### Search over share of In replaced by Ga for a target film height of InS (single layer)

Goal: the share of In replaced by Ga at which the film height of InS (single layer) reaches 4.95 Å, within 0.02 Å. Calculations use PBEsol in VASP. The available settings are 0, 25, 50, 75 and 100 %. No others can be run.

Run 1, at 0 %: 5.16 Å. Run one was at an extreme setting. The value was above the target. Only one direction is left to search. 25 % was tried next. Result: 5.15 Å. The value moved toward the target but did not reach it. 75 %, further on, gives 4.89 Å. 25 % and 75 % bracket the target. So 50 % is tried next. Result: 4.95 Å. This lies within the tolerance. The search ends.